This search concerns WMoS4 (P-6m2) and its minimum direct gap. The target is 1.380 eV, with a tolerance of 0.008 eV. The setting to vary is the biaxial strain in the (0001) plane, and the runs use PBE+D3(BJ) in the unnamed plane-wave code. Runs can be carried out at 0, +0.5, +1 and +1.5 % and at no other settings.

The search starts at +1 %. The result is 1.433 eV. This is too high. With one run, the right direction is unknown. The second run uses +1.5 %. Its result is 1.379 eV. This is within the tolerance of the target. The search stops here.